Screening of crystals of three elements for a target maximum zone-centre phonon frequency without LO shift

The aim of this search is to identify, among 14 crystals of three elements, one whose maximum zone-centre phonon frequency without LO shift equals 144.37 cm⁻¹ to within 20.00 cm⁻¹. Each candidate was calculated individually with UPET at the PET-MAD-S 1.6 level. The following table gives the known mean atomic mass for every candidate.

```
candidate  structure  mean atomic mass (u)
Hf5CN4          C2/m                 96.05
LiAg2Pb      Heusler                107.47
Mg3BiH3        Pm-3m                 40.70
Y2ClF            R3m                 58.07
GaIn3S4        I-42m                 67.80
Ti2AlPt         P3m1                 79.45
Zn6Se5S         P3m1                 68.27
TiNbAl6       P4/mmm                 37.83
Sc2AlN3       I4/mmm                 26.49
Al3InN4        P-43m                 31.47
PtRhMo2         P4mm                122.47
Hf2ZnPd      Heusler                132.19
SnSO           P2_13                 55.59
Si3Sn4C         P3m1                 71.39
```

For crystals of three elements, earlier calculations indicate that the maximum zone-centre phonon frequency without LO shift is mostly lower where the mean atomic mass is higher. This relation informed the order in which candidates were examined.

Starting with TiNbAl6, the calculated maximum zone-centre phonon frequency without LO shift is 352.20 cm⁻¹.

The value lies above the target. The next candidate, Ti2AlPt, has a higher mean atomic mass of 79.45 u and yields 328.04 cm⁻¹.

As the result exceeds the target, we turned to LiAg2Pb, whose mean atomic mass is higher (107.47 u). The calculated value is 227.35 cm⁻¹.

A straight line through the last two results puts the target at a mean atomic mass of about 130.56 u. Of the remaining candidates, Hf2ZnPd comes closest (132.19 u), and it gives 157.66 cm⁻¹.

This crystal is therefore the one sought, and the search ends here.